Which of these 14 crystals of three elements has a minimum optical phonon frequency of 54.53 cm⁻¹, within 7.00 cm⁻¹? We find out by calculating one candidate after another with LDA in GPAW. For every candidate, the bulk modulus is available from earlier calculations. They are listed below.

```
candidate	bulk modulus (GPa)
Y2InN3 (P-3m1)	185.35
ZrHfGe2 (P4/mmm)	130.07
CsLiSe (P4/nmm)	25.21
B2PN (R3m)	234.31
GaBP2 (P3m1)	117.39
Al2AsP (R3m)	82.73
TaNbAs2 (Imm2)	192.97
NbSiC2 (P-4m2)	205.81
Hg2SeS (P-4m2)	62.11
TiRhAs (half-Heusler)	183.65
TaGaCu2 (Heusler)	191.93
TaNbP2 (Imm2)	219.63
CsCaCl3 (cubic perovskite)	33.36
TiAlCu (I4mm)	144.06
```

For crystals of three elements, earlier results point one way: a higher bulk modulus mostly comes with a higher minimum optical phonon frequency. The choice of candidate follows this.

The first crystal calculated is Y2InN3. Result: 98.22 cm⁻¹. The result is above the target, so we move to a lower bulk modulus. TiAlCu has 144.06 GPa and gives 191.14 cm⁻¹. The rule of thumb fails for TiAlCu: its result moves away from the target. The bulk modulus is not the whole story, and we keep going. Since that is too high, we pick a crystal with a lower bulk modulus, namely CsLiSe at 25.21 GPa. It gives 58.25 cm⁻¹. That fits, so the search stops with this crystal after three runs.